Thickness of a film with (001) faces and the band gap of MgZnO2 (I4_1/amd)

I wanted to know at which thickness of a film with (001) faces the band gap of MgZnO2 (I4_1/amd) reaches 1.643 eV, within 0.006 eV. I answered this with calculations using LDA in SIESTA. Before the calculations, the crystal structures had been relaxed with PBEsol. Only the settings 4.3, 6.4, 8.5 and 10.6 Å are open to calculation here.

The first run, at 6.4 Å, gives 1.535 eV.

That is too low, and one run does not show which way to go, so I made a second run at 8.5 Å. It gives 1.606 eV.

Since the step went the right way but stopped short, I continued to 10.6 Å, which gives 1.641 eV.

The run at 10.6 Å gives 1.641 eV and meets the target of 1.643 eV, after three runs.